Our task is to find the pressure for which the basal-plane lattice thermal conductivity at 300 K of MgCO3 (R-3c) comes to 19.4 W/(m K), allowing a deviation of 0.4 W/(m K). The calculations are done with PET-MAD-S 1.6 in UPET. The available settings are 0, 3, 6 and 9 GPa. Any answer therefore has to be one of these values.

To start, we try 0 GPa, which gives 16.5 W/(m K). We started at the edge of the range of settings. That result was too low, which left only the settings on one side as candidates. Of these, 3 GPa came next, with a result of 19.5 W/(m K). The value is within the tolerance, which completes the search after two runs. Interpolated between the runs we have, a value of exactly 19.4 W/(m K) lies at about 2.90 GPa.